Targeting a prescribed electron affinity of GeSn (zinc blende) via the thickness of a hydrogen-capped film with (110) faces

We determine the thickness of a hydrogen-capped film with (110) faces at which the electron affinity of GeSn (zinc blende) reaches 4.17 eV within 0.03 eV, using PBE calculations in GPAW 26.7.0. Calculations are available only at the following settings: 4.4, 6.6, 8.8 and 11 Å.

The first run, at 8.8 Å, gives 3.99 eV. This is below the target. A second run at 11 Å establishes the direction and gives 4.17 eV. With this result inside the tolerance, the search concludes after two runs.